## Matching the band gap of Cd4TeSeS2 (Amm2) to a target value through the biaxial strain in the (100) plane

For Cd4TeSeS2 (Amm2), the biaxial strain in the (100) plane giving a band gap of 0.267 eV (within 0.020 eV) is determined by a series of LDA runs in CP2K 2026.2. Calculations are available for -1.6, -0.8, 0 and +1.6 % only.

The first calculation, at 0 %, results in 0.172 eV. The value is too low. Since one run does not show which way to go, a second run is made at −0.8 %, giving 0.254 eV. This result lies within the tolerance, so no further runs are made.